Goal: the strain along [0001] under uniaxial stress at which the band gap of K2PdC2 (P-3m1) reaches 3.379 eV, within 0.008 eV. Calculations with GLLB-SC in GPAW 26.7.0 answer this. All calculations use structures relaxed with PBEsol. Only the settings 0, +0.5, +1 and +1.5 % are available for runs.

At 0 %, the first run gives 3.208 eV. Result of the first run: too low, at the end of the range of settings. The search therefore continues on the one remaining side, with +1 %, which gives 3.322 eV. A straight line through the last two runs reaches the target at about +1.50 %. The nearest available setting, +1.5 %, gives 3.378 eV. That lies within tolerance of the target of 3.379 eV. The search ends after three runs.